**Matching a wanted Young's modulus within crystals of space group P31m that contain nitrogen**

The task is to find, among 11 crystals of space group P31m that contain nitrogen, one with a Young's modulus of 624.93 GPa (within 20.00 GPa). Candidates are calculated one by one using GFN1-xTB in tblite 0.8.0.

Earlier calculations give the volume per atom for each candidate:

| candidate | volume per atom (Å³) |
|---|---|
| In6As3P2N | 25.2 |
| YGa3In2N6 | 13.0 |
| B6P5N | 10.8 |
| In6P5N | 24.9 |
| ScIn5N6 | 14.6 |
| B6As2PN3 | 9.5 |
| Ga6As3P2N | 21.3 |
| B6PN5 | 6.8 |
| B6AsN5 | 7.1 |
| B6As5N | 11.7 |
| Al6As3P2N | 19.6 |

In earlier results for crystals of space group P31m that contain nitrogen, the Young's modulus was mostly lower where the volume per atom was larger. This helps decide which candidate to try. Candidate one is Al6As3P2N, which gives 82.08 GPa. The result is too low. We move to B6PN5, whose volume per atom is smaller at 6.8 Å³, and get 650.41 GPa. Drawing a straight line through the last two results, the target should lie near a volume per atom of 7.4 Å³. The closest remaining candidate is B6AsN5 (7.1 Å³), which gave 611.89 GPa. That matches 624.93 GPa within the tolerance, so this is our crystal.